# Searching crystals of two elements for a target Fermi velocity

To find which of 9 crystals of two elements reaches a Fermi velocity of 11.44 ×10⁵ m/s within 0.10 ×10⁵ m/s, the candidates are calculated one after another with Quantum ESPRESSO at the PBEsol+D3(BJ) level. Structural relaxation preceded the calculations and was performed with PBEsol.

Each candidate's mean atomic mass, known from the outset, is collected in the table that follows.

```
candidate     structure  mean atomic mass (u)
LiAu2         CdI2 type                   134
LiIn2         CdI2 type                    79
AuSn          NiAs type                   158
LiAg2         CdI2 type                    74
LiCu2         CdI2 type                    45
SnAs          rock salt                    97
In2Au      antifluorite                   142
Ag3Au        Cu3Au type                   130
CuO            P4_2/mmc                    40
```

Earlier results for crystals of two elements show that those with a higher mean atomic mass mostly have a higher Fermi velocity, and this trend guided the choice of candidates.

1. The search starts with CuO, for which the calculation gives 3.06 ×10⁵ m/s.
2. Too low a result leads next to AuSn, whose mean atomic mass of 158 u is higher, and the calculation gives 11.42 ×10⁵ m/s.

The crystal thus satisfies the requirement, and the search concluded after two runs.